# Target electron affinity among films that contain aluminium

This section searches 13 films that contain aluminium for an electron affinity of 2.837 eV ± 0.060 eV. Calculations use HSE06@PBE in GPAW, one candidate at a time. The calculations use structures previously relaxed with PBE. Values of the band gap, known from earlier calculations, are:

\begin{tabular}{lrrr}
\hline
candidate & crystal structure & film & band gap (eV) \\
\hline
Al2Ga2InAs2P3(010) & Cm & 8.0 Å & 2.0 \\
AlGaSbAs(11-20) & R3m & 10.6 Å & 1.1 \\
Al2Ga2InAs5(010) & Cm & 6.2 Å & 1.0 \\
GaAlN2(010) & Cm & 4.8 Å & 2.7 \\
AlGa3AsP3(010) & Cm & 3.9 Å & 2.6 \\
InAlSb2(11-20) & R3m & 4.5 Å & 1.8 \\
Al2AsP(11-20) & P3m1 & 7.9 Å & 2.5 \\
AlN(10-10) & wurtzite & 5.4 Å & 3.7 \\
Al2Ga2BiSb2As(11-20) & – & 9 Å, As at the surface & 1.1 \\
AlGaS3(001) & C2/m & 6.9 Å & 2.9 \\
Al4N3F3(100) & C2 & 12.3 Å & 2.8 \\
Al4GaAsP4(010) & Cm & 3.9 Å & 2.9 \\
AlGa2AsP2(11-20) & P3m1 & 4.0 Å & 2.7 \\
\hline
\end{tabular}

Earlier results for films that contain aluminium show that those with a larger band gap mostly have a smaller electron affinity. This guides the choice of candidates. Candidate 1: AlGa2AsP2(11-20), result 3.393 eV. The result exceeds the target. The next choice, AlN(10-10), has a larger band gap of 3.7 eV and gives 2.823 eV. The crystal sought has been found, after two runs.